### Selection of a crystal with a chosen maximum zone-centre phonon frequency without LO shift from crystals that contain niobium

The goal is a crystal with a maximum zone-centre phonon frequency without LO shift of 477.25 cm⁻¹, within 20.00 cm⁻¹, from among 9 crystals that contain niobium. Each candidate is computed separately using MACE-MPA-0 in MACE 0.3.16. For all candidates, the mean atomic mass is known in advance. The values are as follows.

| candidate | structure | mean atomic mass (u) |
|---|---|---|
| Ta3Nb3Pb2 | R32 | 154.5 |
| HfTi4Nb2N7 | R3m | 46.7 |
| NbWSiC | R3m | 79.2 |
| TiNb2Ru3 | P4/mmm | 89.5 |
| NbCo4Mo | F-43m | 70.8 |
| Nb2AlCo | F-43m | 67.9 |
| Ta2NbSiC2 | P-3m1 | 84.5 |
| Cs2TaNbO6 | Fm-3m | 63.6 |
| ZrHf2NbO8 | C222 | 55.8 |

Earlier results for crystals that contain niobium show that those with a higher mean atomic mass mostly have a lower maximum zone-centre phonon frequency without LO shift. This guides the choice. ZrHf2NbO8 is calculated first and gives a maximum zone-centre phonon frequency without LO shift of 637.37 cm⁻¹. This is too high, so a crystal with a higher mean atomic mass is next: Ta2NbSiC2, with 84.5 u. It gives 500.78 cm⁻¹. By a linear estimate from the last two results, the target corresponds to a mean atomic mass near 89.4 u. TiNb2Ru3, with 89.5 u, is the closest remaining candidate and gives 262.36 cm⁻¹. The search yields no result. By the rule of the search and the values obtained so far, the required mean atomic mass is between 84.5 u and 89.5 u. The candidates not yet tried all fall outside this range. The closest value, 500.78 cm⁻¹, belongs to Ta2NbSiC2.